Biaxial strain in the (001) plane required for a given volume per atom of AlSb (zinc blende)

This section determines the biaxial strain in the (001) plane required for AlSb (zinc blende) to reach a volume per atom of 29.441 Å³ within 0.030 Å³. All runs were performed in ABINIT 10.8.3 at the PBEsol level. Only the settings -0.8, 0, +0.8 and +1.6 % can be used for the runs.

At −0.8 %, the first calculation yielded 28.974 Å³.

Because stretching a crystal usually gives it more volume, a result that is too low indicates on which side the next setting lies. 0 % was therefore run, giving 29.212 Å³.

A linear estimate from the last two results places the target near +0.77 %. The closest available setting is +0.8 %, which gave 29.441 Å³.

This is within the tolerance of the target, and the search was ended after three runs.